At which biaxial strain in the (001) plane does the density of MnCuSb (I-4m2) come to 7.164 g/cm³, within 0.010 g/cm³? Calculations with PBE, carried out in VASP 6.6.1, are used to answer this. Calculations can be carried out only at the following settings: -2, -1, 0, +1 and +2 %.

The first run, at 0 %, gives 7.058 g/cm³. The result so far is too low, and since stretching a crystal usually lowers its density, the setting -1 % is the appropriate next step. It gives 7.110 g/cm³. Taking the last two runs and assuming a straight line, the target is expected near -2.0 %. The nearest possible setting is -2 %, and it gives 7.159 g/cm³. This result is acceptable within the tolerance, which ends the search.